The question considered here is which pressure brings the lattice parameter a of HfMoCN (P-6) to 5.18 Å, to within 0.01 Å. It is answered by calculations in VASP with PBEsol. Runs were possible at 0, 4, 8 and 12 GPa only, and the discussion below is confined to these settings.

Beginning at 0 GPa, the first run returns 5.26 Å. At 4 GPa, the calculation gives 5.23 Å. This setting was selected because the preceding value was too high and because pressure usually shortens the lattice parameters. A linear estimate based on the last two runs places the target near 10.7 GPa. The closest setting that can be used is 12 GPa, and there the result is 5.18 Å. The deviation from the target is within the tolerance. The search is accordingly complete after three runs.